### The pressure at which ZrNbPb2O6 (P4/mmm) reaches a target volume per atom

The aim is to find the pressure that gives ZrNbPb2O6 (P4/mmm) a volume per atom of 13.539 Å³, to within 0.070 Å³. We run calculations with PBEsol in VASP 6.6.1 to find it. Only the following settings are possible for the runs: 0, 5, 10 and 20 GPa.

The first result, at 0 GPa, is 13.701 Å³. The result was too high, so the setting had to change. From physics, pressure lowers the volume per atom. This points to 10 GPa, which gave 13.037 Å³.

Since the target is between the values at 0 GPa and 10 GPa, we run at 5 GPa. This gives 13.347 Å³. 0 GPa and 5 GPa are neighbouring settings. Their results enclose the target of 13.539 Å³. Still, both miss the tolerance. The nearer result is for 0 GPa, at 13.701 Å³. A straight line between them meets the target at about 2.3 GPa.

Every run from the steps above appears in the table below, with the first run at the top.

| pressure (GPa) | volume per atom (Å³) |
|---|---|
| 0 | 13.701 |
| 10 | 13.037 |
| 5 | 13.347 |